Here the share of Ti replaced by Zr serves as the setting to be tuned. The goal is a lattice parameter a of 4.14 Å for BaTiO3 (cubic perovskite), within 0.01 Å, as calculated with PBEsol in VASP. Each calculation must use one of the settings 0, 25, 50, 75 and 100 %. Settings outside this list are not available.

At 25 %, the result is 4.04 Å.

This value is too low. A single run does not show which way to go, so a second run is made at 0 %. It gives 3.98 Å.

A straight line through the last two runs reaches the target at about 67 %. The nearest available setting is 75 %, which gives 4.14 Å.

The target was 4.14 Å, and this result lies within the tolerance. The search therefore ends.